Locating a target work function among films with (100) faces

The aim was to find which of 13 films with (100) faces has a work function of 3.3 eV to within 0.1 eV. Candidates were calculated one after another with VASP at the PBE level. Earlier calculations provide the mean nearest-neighbour distance for every candidate. These values are given below.

```
candidate        crystal structure                    film  mean nearest-neighbour distance (Å)
TiAlPdAs(100)               Pmn2_1                   9.0 Å                                2.505
Y3Al2(100)                P4_2/mnm                  12.4 Å                                2.989
AuSn2Pb2(100)                 Aea2                   6.9 Å                                2.801
La2Sb(100)                  I4/mmm                   4.7 Å                                3.225
TiMoN(100)                   I-4m2                   6.4 Å                                2.041
CoB(100)                      Pnma                  10.3 Å                                1.935
W2MoSi6(100)                  Fmmm                   4.6 Å                                2.549
ZrTiSi2Ge2(100)                 C2                   6.6 Å                                2.596
Al4RuMo(100)                  Cmmm                   9.1 Å                                2.620
TiPtSi2(100)                Pmn2_1                   4.0 Å                                2.463
CaZn2Si2(100)                 Imm2                   4.1 Å                                2.652
AlNi3Si2(100)                    –  8 Å, Al at the surface                                2.303
Co4Ir(100)                    C2/m                   7.3 Å                                2.445
```

The choice of the next candidate was based on earlier results for films with (100) faces, according to which a larger mean nearest-neighbour distance is mostly accompanied by a smaller work function.

The calculation for TiPtSi2(100), chosen as the first candidate, yielded 4.6 eV.

A crystal with a larger mean nearest-neighbour distance was required, since the result was too high. For La2Sb(100), with 3.225 Å, the calculation yielded 2.7 eV.

According to a linear estimate, the target corresponded to a mean nearest-neighbour distance of about 2.984 Å. The next candidate was Y3Al2(100) (2.989 Å), which gave 3.2 eV.

This crystal is therefore the one that was sought, and the search was ended.